## Si6Ge3Sn2C (P1) and biaxial strain in the (010) plane: a step-by-step search for a wanted volume per atom

In this example we want to find the biaxial strain in the (010) plane at which the volume per atom of Si6Ge3Sn2C (P1) comes to 21.3 Å³, within 0.1 Å³. We answer this with calculations using PBEsol in the unnamed code. Only 0, +1, +2 and +3 % are available as settings for the runs, and any answer must be chosen from among them.

A first run at 0 % gives us 20.5 Å³. Since the result so far is too low and since stretching a crystal usually gives it more volume, the sensible next step is +2 %. Running it gives 21.0 Å³. Using a straight line through the last two points, we estimate that the target lies at about +3.2 %. The run at +3 %, the nearest available setting, yields 21.3 Å³. The result lies within the tolerance, which means the search is finished. Reaching 21.3 Å³ took three runs.

The table below lists every run described above, in the order in which we carried them out.

| strain (%) | volume per atom (Å³) |
|---|---|
| 0 | 20.5 |
| 2 | 21.0 |
| 3 | 21.3 |